**Adjusting strain along [0001] under uniaxial stress to obtain a given minimum direct gap for La2SeO2 (P-3m1)**

The aim is to find, by calculation with PBEsol in Quantum ESPRESSO 7.5, the strain along [0001] under uniaxial stress for which the minimum direct gap of La2SeO2 (P-3m1) equals 2.577 eV within 0.020 eV. Calculations are available at -2, -1, 0, +1 and +2 % and at no other settings.

The search opens with a run at 0 %, which gives 2.504 eV. Too low as it stands, the result leaves open which direction to take, so a second calculation follows at -1 %. It yields 2.587 eV. With this result inside the tolerance, the search stops here, having taken two runs. Between the calculated points, interpolation gives about -0.88 % as the setting for exactly 2.577 eV.